Of 11 crystals of space group Pmmn, one is sought whose volume per atom is 13.74 Å³, within 0.60 Å³. Runs use PBEsol in VASP, one candidate after another. The candidates, with their known mean atomic mass:

| candidate | mean atomic mass (u) |
|---|---|
| Zr2CN | 52.12 |
| Cu3Ge | 65.82 |
| Hf2SiSnO8 | 52.65 |
| HfMoN2 | 75.61 |
| InAu3 | 176.43 |
| Nb2Se5 | 82.95 |
| NbVN2 | 42.97 |
| ZrTi | 69.55 |
| Pd3Sn | 109.49 |
| GaInAs2 | 83.60 |
| Hg2SeS | 128.05 |

In earlier results for crystals of space group Pmmn, the volume per atom was mostly larger where the mean atomic mass was higher. This rule, limited to crystals of space group Pmmn, informs the selection.

First candidate: ZrTi. It gives 19.64 Å³. That is too high, so next comes a crystal with a lower mean atomic mass: NbVN2, at 42.97 u. It gives 9.39 Å³. A straight line through the two latest results meets the target at a mean atomic mass of about 54.25 u. Hf2SiSnO8 (52.65 u) is the nearest still untried, and it gives 11.10 Å³. Joining the last two points with a straight line gives a mean atomic mass near 67.59 u. Cu3Ge, with 65.82 u, is nearest among the rest and gives 12.25 Å³. Nothing suitable turned up in four runs. The guiding rule, applied to the results to date, places the mean atomic mass between 65.82 u and 69.55 u. No untested candidate lies in that interval. The closest value was that of Cu3Ge, at 12.25 Å³.